This entry records a search for the share of Cs replaced by Rb at which Cs2AgBiF6 (Fm-3m) attains a density of 5.187 g/cm³ to within 0.030 g/cm³, using r2SCAN in VASP 6.6.1. For this question the available runs cover 0, 25, 50, 75 and 100 % only.

Starting at 0 %, the calculation gives 5.651 g/cm³. Too high at the extreme setting, so the next run moves inward. At 25 % the result is 5.508 g/cm³. Taking a straight line through the previous two runs, the target falls at about 81 %, and the closest setting that can be used, 75 %, produces 5.208 g/cm³. The result lies within the allowed deviation from the target, so the search ends after three runs.